Which of these 10 crystals of space group Immm has a Young's modulus of 225 GPa, within 8 GPa? We calculate the Young's modulus one candidate at a time with PET-OMat-S in UPET.

Here is the volume per atom of every candidate, as found in earlier calculations.

\begin{tabular}{lr}
\hline
candidate & volume per atom (Å³) \\
\hline
Mn2Pt & 14.36 \\
Zn2Cu3 & 12.70 \\
Ag2Mo & 16.79 \\
VW2Si6 & 13.43 \\
Co2Ni3 & 10.78 \\
Y2ScN3 & 13.69 \\
Fe3Co & 11.53 \\
InSb & 28.19 \\
HfNb2CN2 & 11.47 \\
Ga4W & 17.53 \\
\hline
\end{tabular}

Earlier results for crystals of space group Immm show that those with a larger volume per atom mostly have a lower Young's modulus. We use this to guide the choice.

We began with InSb, whose Young's modulus comes out at 64 GPa. The result is below the target, so the next pick has a smaller volume per atom. That is Ag2Mo, with 16.79 Å³, and it gives 99 GPa. Since we fell short, the next candidate is Co2Ni3, whose volume per atom is smaller at 10.78 Å³. It comes out at 248 GPa. A straight line through the last two results puts the target at a volume per atom of about 11.71 Å³. Of the candidates left, Fe3Co comes closest, with 11.53 Å³, and it gives 225 GPa. So this is the crystal we were looking for, and the search ends after four runs.